The question here is at which biaxial strain in the (010) plane the volume per atom of Zr2Br5Cl3 (P1) reaches 29.706 Å³, within 0.100 Å³. Calculations with PBE+D3(BJ) in VASP answer it. One thing to be aware of is that the setting cannot be varied freely. Runs are possible at -2.4, -1.2, 0, +1.2 and +2.4 % and at no other values.

A first run at -1.2 % gives 30.223 Å³.

The current result is too high, and stretching a crystal usually gives it more volume. Putting those two together, the next setting to try was -2.4 %. It gave 29.660 Å³.

This result is within the tolerance, which ends the search.